Screening crystals of space group Cmmm by density

Our search covers 13 crystals of space group Cmmm. The target is a density of 6.381 g/cm³ with a tolerance of 0.300 g/cm³. Each step is one calculation with PBE in the unnamed plane-wave code.

The table below gives the mean atomic mass of each candidate, which is known in advance.

```
candidate  mean atomic mass (u)
WMo3Ge8                   87.73
Hf5C3                    116.06
GaSi3S2                   36.35
K                         39.10
Cd3AgF                    92.82
TiAl2                     33.94
Sr5AlO2                   62.14
La3N2                     88.95
TaBiTe4                  150.05
Ge                        72.63
SrZr2SnO6                 48.48
Hf5PbO2                  141.46
Mg4Au                     58.84
```

We can make use of earlier results for crystals of space group Cmmm. In those, the mean atomic mass and the density mostly rise together, so a higher mean atomic mass points to a higher density. Our first calculation is for K. The density is 0.646 g/cm³. We are below the target, so the next crystal should have a higher mean atomic mass. Hf5C3 fits, with 116.06 u, and gives 9.869 g/cm³. From the last two points, a straight line gives a mean atomic mass of about 86.95 u for the target. We pick WMo3Ge8, whose mean atomic mass of 87.73 u is nearest, and obtain 9.468 g/cm³. We are above the target, so the next crystal should have a lower mean atomic mass. Mg4Au fits, with 58.84 u, and gives 4.314 g/cm³. A straight line through the last two results puts the target at a mean atomic mass of about 70.43 u. Of the crystals left, Ge comes nearest, with 72.63 u. It gives 6.233 g/cm³. This is within the tolerance of the target, so this crystal is the one we were looking for.